A wanted maximum zone-centre phonon frequency without LO shift and where to find it among crystals of the WC type

In this example we search 10 crystals of the WC type for a maximum zone-centre phonon frequency without LO shift of 261.3 cm⁻¹, allowing 10.0 cm⁻¹, and we calculate the maximum zone-centre phonon frequency without LO shift of one candidate at a time with LDA in VASP.

From earlier calculations we already know the mean nearest-neighbour distance of each candidate, as listed in the following table.

| candidate | mean nearest-neighbour distance (Å) |
|---|---|
| CuIr | 2.611 |
| CuRh | 2.591 |
| AgMo | 2.720 |
| WN | 2.175 |
| NbN | 2.205 |
| MoP | 2.430 |
| CoAg | 2.641 |
| HfTe | 2.850 |
| NiAg | 2.643 |
| RhW | 2.702 |

Within crystals of the WC type, earlier results show that a lower maximum zone-centre phonon frequency without LO shift is mostly found together with a larger mean nearest-neighbour distance, and we let this guide the choice.

Beginning with NbN, we find a maximum zone-centre phonon frequency without LO shift of 561.0 cm⁻¹. As the last result is too high, we pick RhW, whose mean nearest-neighbour distance of 2.702 Å is larger, and find 188.0 cm⁻¹. If we draw a straight line through the last two results, the target falls at a mean nearest-neighbour distance of roughly 2.604 Å. The closest remaining candidate is CuIr, at 2.611 Å, which yields 256.3 cm⁻¹. With this result inside the tolerance, we have found the crystal we were looking for.